At which strain along [11-20] under uniaxial stress does the uniaxial stress of GaAlP2 (P3m1) reach 0.9 GPa, within 0.2 GPa? Calculations with PBE+D3 in GPAW 26.7.0 answer this. Results can be obtained at -1.5, -0.75, +0.75 and +1.5 % only.

The first run, at +1.5 %, gives 1.9 GPa. So far the value is too high. It is known that more stretching needs more tensile stress. This points to -0.75 % as the next setting. The result is -1.0 GPa. By a straight line through the last two results, the target lies at about +0.72 %. The nearest setting available is +0.75 %. There the result is 0.9 GPa. This is within the tolerance of the target. The search ends with three runs in total.

All runs are listed below in the order they were made.

```
strain (%),uniaxial stress (GPa)
1.5,1.9
-0.75,-1.0
0.75,0.9
```